The question is which of 13 crystals of four elements reaches a volume per atom of 17.305 Å³, within 0.900 Å³. Each candidate is calculated in turn, with r2SCAN in the unnamed plane-wave code. The candidates, with their known mean atomic mass:

```
candidate     structure  mean atomic mass (u)
CdPbSeS            Pmm2                107.66
KLaTi2O6          I-42m                 36.97
MgSn2Pb3Te6        C2/m                137.41
HgSnPb2Te4         P2/m                155.51
NiPdSiGe             Pm                 66.46
HfZn3AlGa2         C2/m                 77.29
Ta2NbVC4         P4/mmm                 69.22
Nb2CrWN2           P4mm                 74.94
Ba3Nb2MnO9        P-3m1                 53.12
Zr8Mo4CN3         P-3m1                 72.98
AlGaIn2P4           R3m                 56.28
Sc2AlGaN4            Cm                 30.33
MgPbAsP      I2_12_12_1                 84.35
```

Earlier results for crystals of four elements show a trend. Those with a higher mean atomic mass mostly have a larger volume per atom. This guides the choice of candidates.

The search starts with HgSnPb2Te4. Result: 32.489 Å³. The result is too high. Next is a crystal with a lower mean atomic mass: CdPbSeS, with 107.66 u. It gives 32.059 Å³. The last result is too high, so the search moves to a lower mean atomic mass. Ba3Nb2MnO9 (53.12 u) gives 14.021 Å³. A straight line through the last two results puts the target at a mean atomic mass of about 63.05 u. Of the candidates left, NiPdSiGe comes nearest with 66.46 u, and it gives 14.007 Å³. NiPdSiGe moved the value away from the target, against the rule of thumb. The mean atomic mass alone does not decide the result. The search continues. To bring the value up, the next candidate has a higher mean atomic mass: HfZn3AlGa2 (77.29 u). The result is 17.725 Å³. It matches 17.305 Å³ within the tolerance. The search ends with this crystal.